### The transverse strain of CoCu2Pt2 (R3m) as a function of strain along [11-20] under uniaxial stress

Using EAM in LAMMPS, I searched for the strain along [11-20] under uniaxial stress that brings the transverse strain of CoCu2Pt2 (R3m) to -0.627 %, within 0.100 %. The settings are limited to -3, -1.5, +1.5 and +3 %, so any run has to use one of them.

My first run was at +3 %. It gave -1.166 %. At this point the result was too low. It is known that a crystal that is stretched in one direction usually shrinks across it, and that told me which side to search on. The next setting was -1.5 %, with a result of 0.568 %. The last two runs put the target at about +1.6 % on a straight line. At +1.5 %, the nearest available setting, I got -0.577 %. Since this lies within the tolerance, no further runs were needed. The search took three runs in total.